Search among crystals that contain zinc for a target band gap

The question for this part of the work was which of 8 crystals that contain zinc reaches a band gap of 1.60 eV, within 0.09 eV. We answered it with revPBE calculations in Quantum ESPRESSO, one candidate after another. Before these calculations, the crystal structures had been relaxed with PBEsol.

Below, each candidate appears with its mean atomic mass, which was available from the outset.

```
candidate,mean atomic mass (u)
ZnAg3 (Cu3Au type),97.25
MgZnO2 (R-3m),30.42
ZnTe (wurtzite),96.49
ZnO (rock salt),40.69
Mg2Zn3O5 (Imm2),32.47
Mg3ZnO4 (R-3m),25.29
ZnO (wurtzite),40.69
ZnHgS2 (P3m1),82.52
```

Among crystals that contain zinc, a higher mean atomic mass has generally gone together with a smaller band gap in earlier results, so the search was steered accordingly.

For MgZnO2, the first candidate, the band gap turned out to be 2.78 eV.

This is too high, so we turned next to a crystal with a higher mean atomic mass, namely ZnHgS2, whose mean atomic mass is 82.52 u. It gave 0.61 eV.

The result was too low. We therefore chose a candidate with a lower mean atomic mass, ZnO (rock salt) with 40.69 u, and obtained 1.03 eV.

As that fell short of the target, Mg2Zn3O5 followed, a crystal with a lower mean atomic mass (32.47 u), and it gave 1.58 eV.

The search therefore stopped with this crystal as the one being looked for.